# Finding the biaxial strain in the (001) plane that gives MgF2 (rutile) a chosen in-plane stress

Using PBE in Quantum ESPRESSO 7.5, we look for the biaxial strain in the (001) plane that brings the in-plane stress of MgF2 (rutile) to 2.40 GPa, within 0.30 GPa. The runs can only be made at the following settings: -2, -1, +1 and +2 %.

We start at -1 %. This gives -1.77 GPa. We know that more stretching needs more tensile stress. With the current value too low, this points to +1 % as the next setting, which gives 1.65 GPa. That step was in the right direction, but short of the target. A run further on, at +2 %, gives 3.17 GPa. The search ends without a match. Between +1 % and +2 % the result passes 2.40 GPa, yet both values stay outside the tolerance. The best available choice is +1 %, which gives 1.65 GPa. A linear estimate places the target at about +1.5 %.